Target: a volume per atom of 14.108 Å³ (tolerance 0.020 Å³) for LaInO3 (R-3c), adjusted through the strain along [0001] under uniaxial stress. Method: PBEsol, VASP. Within this data set, the setting takes the values -2, -1, 0, +1 and +2 % only.

At 0 %, the first calculation yields 13.943 Å³.
The result is too low. The side of the next step is fixed by the fact that stretching a crystal usually gives it more volume, and the run at +1 % gave 14.021 Å³.
Drawing a straight line through the last two points places the target at about +2.1 %. The run at +2 %, the nearest available setting, gives 14.097 Å³.
This value lies within the tolerance of the target, and the search stops here.

The runs are collected below in the order in which they were made.

```
strain (%)  volume per atom (Å³)
0                         13.943
1                         14.021
2                         14.097
```